The task: find the biaxial strain in the (100) plane at which Si2SnO6 (C2) has an effective hole mass of 2.51 mₑ, give or take 0.03 mₑ. Each trial is a revPBE+D3(BJ) calculation run in CP2K 2026.2. Keep in mind that results can be obtained for -2.4, -1.2, 0, +1.2 and +2.4 % only, so those are the settings we can check.

We start at -1.2 %. The result is 2.64 mₑ. We are above the target and need a second point to find the direction. At 0 %, the result is 2.81 mₑ. Using a linear estimate through the last two points gives about -2.1 %. The nearest setting is -2.4 %, and there the value is 2.52 mₑ. We are within the tolerance now, and the search stops.